Calculations with PBE+D3 in CP2K 2026.2 are made for one candidate at a time to find which of 11 crystals that contain zinc has a volume per atom of 11.9 Å³ to within 0.9 Å³.

For guidance, the mean atomic mass of each candidate is known and tabulated here.

```json
[
  {"candidate": "ZnHg2Te3", "structure": "I-4m2", "mean atomic mass (u)": 141.6},
  {"candidate": "ZnSn3", "structure": "P6_3/mmc", "mean atomic mass (u)": 105.4},
  {"candidate": "ZnAlC", "structure": "half-Heusler", "mean atomic mass (u)": 34.8},
  {"candidate": "ZnCd2SnO4", "structure": "P4mm", "mean atomic mass (u)": 59.1},
  {"candidate": "ZnPbTe2", "structure": "P3m1", "mean atomic mass (u)": 131.9},
  {"candidate": "ZnSnBr6", "structure": "R3", "mean atomic mass (u)": 82.9},
  {"candidate": "ZnCuSn2O6", "structure": "R3", "mean atomic mass (u)": 46.2},
  {"candidate": "Zn2TeS", "structure": "R3m", "mean atomic mass (u)": 72.6},
  {"candidate": "Mg3ZnSe4", "structure": "Pm-3m", "mean atomic mass (u)": 56.8},
  {"candidate": "MgZn3HgTe5", "structure": "R3m", "mean atomic mass (u)": 105.9},
  {"candidate": "Mg2ZnO3", "structure": "P-3m1", "mean atomic mass (u)": 27.0}
]
```

In earlier results for crystals that contain zinc, mean atomic masses and volumes per atom mostly moved in the same direction: a higher mean atomic mass, a larger volume per atom. This trend guides the selection here.

Starting with Zn2TeS, the calculated volume per atom is 24.1 Å³.

This is too high, so a crystal with a lower mean atomic mass is next: Mg2ZnO3, with 27.0 u. It gives 9.7 Å³.

By a linear estimate the target corresponds to a mean atomic mass of about 34.0 u. The nearest remaining candidate, ZnAlC (34.8 u), gives 12.2 Å³.

This is the crystal that was looked for, and the search ends.